Searching films that contain tungsten for a specified surface energy

Which of 12 films that contain tungsten has a surface energy of 2.277 J/m², within 0.090 J/m², is determined by calculating the surface energy of one candidate at a time with r2SCAN in VASP.

Earlier calculations give the following values of mean nearest-neighbour distance for the candidates.

```
candidate        crystal structure   film  mean nearest-neighbour distance (Å)
WMo2(100)                     Fmmm  6.3 Å                               2.5715
WP(001)                       Pnma  9.3 Å                               2.4456
BaWO4(001)                  I4_1/a  9.4 Å                               1.9475
TaWMo(010)                    Amm2  4.5 Å                               2.6273
NbW(010)                      Cmme  6.8 Å                               2.7414
W2MoSi4Ge2(010)               C2/m  4.6 Å                               2.5126
Ti2NbWO8(001)                 Immm  3.4 Å                               1.9238
TaWMoSi6(100)                 Fmm2  6.8 Å                               2.5467
NiW(110)                    P4/mmm  9.3 Å                               2.5525
Ti2WMoC4(010)                 C2/m  4.6 Å                               2.0911
TaWMo3(010)                     Cm  8.9 Å                               2.6648
NbW3(010)                     Cmmm  9.0 Å                               2.7144
```

Earlier results show that for films that contain tungsten the surface energy is mostly higher when the mean nearest-neighbour distance is larger. The choice of candidates follows this trend.

1. The first calculation, for TaWMo(010), gives 3.078 J/m².
2. Since the value exceeds the target, the search moves to a smaller mean nearest-neighbour distance and takes WP(001) (2.4456 Å). Its result is 2.298 J/m².

The result agrees with the target of 2.277 J/m² within the tolerance, and this crystal is therefore the one that was sought.